Which of the crystals of three elements has the wanted Debye temperature

Goal: which of 12 crystals of three elements has a Debye temperature of 280.3 K, within 10.0 K? Debye temperature calculated one candidate at a time, with MACE-MPA-0 in MACE 0.3.16. Earlier calculations give the volume per atom of each candidate. They are listed below.

| candidate | volume per atom (Å³) |
|---|---|
| Zr2N2O (I4/mmm) | 18.28 |
| NiCu2Pt (C2/m) | 12.76 |
| Fe5Ni4Pt3 (Pm) | 12.78 |
| SrCd2Sb2 (P-3m1) | 31.39 |
| GdGa3O6 (R3) | 11.13 |
| ZrHf7N8 (P-6m2) | 11.74 |
| V2FeMo (Heusler) | 13.25 |
| TaCrH (Amm2) | 10.58 |
| MgMnSe2 (R3m) | 26.77 |
| YNbO4 (Cmmm) | 13.76 |
| HfSiO4 (Cmmm) | 10.19 |
| ZrPtGe2 (Pmma) | 17.73 |

For crystals of three elements, a larger volume per atom mostly goes with a lower Debye temperature. That is from earlier results. We use it to pick the next candidate.

1. Started with ZrHf7N8. Got 495.3 K.
2. The value is too high. With a larger volume per atom of 18.28 Å³, Zr2N2O is next and gives 279.1 K.

So this crystal meets the target of 280.3 K. Search finished after two runs.